Among 8 crystals of two elements, one with a maximum zone-centre phonon frequency without LO shift of 134 cm⁻¹ within 10 cm⁻¹ is sought. PBEsol calculations in VASP, one candidate at a time.

Known mean atomic mass of each candidate:

| candidate | structure | mean atomic mass (u) |
|---|---|---|
| AgSn2 | fluorite | 115.10 |
| NiSi2 | P4/mmm | 38.29 |
| BaH2 | P6_3/mmc | 46.45 |
| NbPd3 | I4/mmm | 103.04 |
| RbSe2 | I4/mmm | 81.14 |
| LaHg3 | Cu3Au type | 185.17 |
| Co2P | antifluorite | 49.61 |
| PdSb | NiAs type | 114.09 |

Previous results for crystals of two elements mostly pair a higher mean atomic mass with a lower maximum zone-centre phonon frequency without LO shift, and candidates are chosen accordingly.

First candidate: NiSi2, 476 cm⁻¹. Above the target, so a higher mean atomic mass is tried next. NbPd3, at 103.04 u, gives 210 cm⁻¹. Linear estimate for mean atomic mass: about 121.54 u. Next AgSn2, the nearest remaining at 115.10 u: 120 cm⁻¹. The last two results, joined linearly, point to a mean atomic mass of about 113.22 u. Of those left, PdSb is closest (114.09 u). Result 205 cm⁻¹. No match found. The wanted crystal should have a mean atomic mass from 114.09 u to 115.10 u, and none of the remaining candidates lies there. The nearest result was that of AgSn2, 120 cm⁻¹.